Biaxial strain in the (001) plane as a handle on the mean nearest-neighbour distance of ZnIn2Se4 (I-4)

Here's a search for the biaxial strain in the (001) plane at which ZnIn2Se4 (I-4) has a mean nearest-neighbour distance of 2.5072 Å (tolerance 0.0005 Å). All runs are PBEsol, done in the unnamed plane-wave code. For reference, the setup only allows runs at 0, +0.75, +1.5 and +2.25 %.

Starting at 0 %, the result is 2.5003 Å. The value so far is too low. Since stretching a crystal usually moves its atoms apart, the next setting to try is +1.5 %, which gave 2.5072 Å. This one is inside the tolerance, which ends the search.